Calculations with r2SCAN (unnamed code) were run on one candidate after the other to find which of 12 crystals that contain aluminium has a density of 5.925 g/cm³, with a tolerance of 0.200 g/cm³. For each candidate, the known mean atomic mass is given in the following table.

| candidate | structure | mean atomic mass (u) |
|---|---|---|
| Al3NiRu2 | P-3m1 | 56.96 |
| GaAl3N4 | P6_3mc | 25.84 |
| AlGaFe3 | R-3m | 52.85 |
| Mg2AlInP2O10 | P2_1 | 25.77 |
| Zn2Al7 | P-31m | 35.51 |
| Al3Cu2Ag | P4/mmm | 52.65 |
| Al2PbO4 | Ama2 | 46.45 |
| Al3Ga2InAsP5 | Cm | 47.08 |
| AlCu | P3m1 | 45.26 |
| Al3CoAg | P3m1 | 49.55 |
| Al4CoIr2 | R-3m | 78.76 |
| ScAlAg2O4 | P-3m1 | 43.96 |

In earlier results for crystals that contain aluminium, a higher mean atomic mass usually came with a higher density. Candidates were selected with this in mind. To begin, Al3NiRu2 is taken, giving a density of 7.435 g/cm³. Too high. A crystal with a lower mean atomic mass is chosen, ScAlAg2O4 (43.96 u), and gives 5.897 g/cm³. This crystal is therefore the one sought, and the search ends here.